### Finding the pressure at which GeSnTeS (P4/mmm) reaches a target lattice parameter c

To find the pressure that gives GeSnTeS (P4/mmm) a lattice parameter c of 5.918 Å (within 0.006 Å), I ran a series of rev-vdW-DF2 calculations in Quantum ESPRESSO 7.5. Of all the settings one might want, only 0, 1, 2 and 3 GPa can actually be computed.

The first calculation is at 0 GPa and yields 6.031 Å. So far the result is too high, and because pressure usually shortens the lattice parameters, the search moves to 1 GPa. That run gives 5.991 Å. Drawing a straight line through the last two points puts the target near 2.8 GPa. I used 3 GPa, the closest available setting, and got 5.920 Å. This result is close enough to 5.918 Å, and the search ends after three runs.